Ba2HfTiO6 (P4/mmm): setting the volume per atom by strain along [100] under uniaxial stress

The question is which strain along [100] under uniaxial stress brings the volume per atom of Ba2HfTiO6 (P4/mmm) to 13.566 Å³, within 0.008 Å³. Calculations with PBEsol in VASP answer it. The set of possible settings is limited to -1, -0.5, 0, +0.5 and +1 %.

First setting: +1 %. Result: 13.606 Å³. So far the result is too high. Since stretching a crystal usually gives it more volume, the next setting is 0 %. It gave 13.530 Å³. The linear estimate from the last two runs is about +0.47 %. The closest setting on offer is +0.5 %. The result is 13.568 Å³. This meets the target of 13.566 Å³ within the tolerance. The search stops after three runs.